**Si3GeSnC3 (Pm): mean nearest-neighbour distance against pressure**

Aim: find the pressure at which Si3GeSnC3 (Pm) has a mean nearest-neighbour distance of 1.974 Å, within 0.002 Å, using CHGNet 0.3.0 in the chgnet package. Calculations can be done at 0, 2.5, 5, 7.5 and 10 GPa and at no other settings.

A first run at 7.5 GPa yields 1.964 Å. Because pressure usually brings the atoms closer together, a value that is too low points to 2.5 GPa as the next setting. It gives 1.982 Å. A straight line through the two latest runs hits the target at about 4.7 GPa. At 5 GPa, the nearest available setting, the result is 1.973 Å. The target, 1.974 Å, is reached within tolerance, so the search ends here after three runs.